# Picking one of the crystals with the spinel structure by its minimum direct gap

We have 12 crystals with the spinel structure. We want one with a minimum direct gap of 1.14 eV, give or take 0.20 eV. Each candidate is calculated separately with LDA in SIESTA.

We already know the volume per atom for every candidate from earlier calculations. Here they are.

| candidate | volume per atom (Å³) |
|---|---|
| MgAl2S4 | 18.500 |
| ZnIn2O4 | 12.459 |
| Mg2SiO4 | 9.194 |
| ZnAl2S4 | 17.634 |
| Al2CdSe4 | 22.316 |
| In2CdO4 | 13.668 |
| Mg2GeO4 | 9.900 |
| Al2HgS4 | 19.041 |
| MgIn2O4 | 12.671 |
| MgAl2O4 | 9.300 |
| MgIn2Se4 | 25.459 |
| Al2CdS4 | 18.945 |

For crystals with the spinel structure, a larger volume per atom mostly goes with a smaller minimum direct gap. Earlier results show this. It helps us pick the next candidate.

Our first choice is MgIn2O4. For it we obtain 1.93 eV.

This result is too high. So we pick a crystal with a larger volume per atom. We choose In2CdO4, whose volume per atom is 13.668 Å³. It gives 1.07 eV.

This crystal fits. The search is over.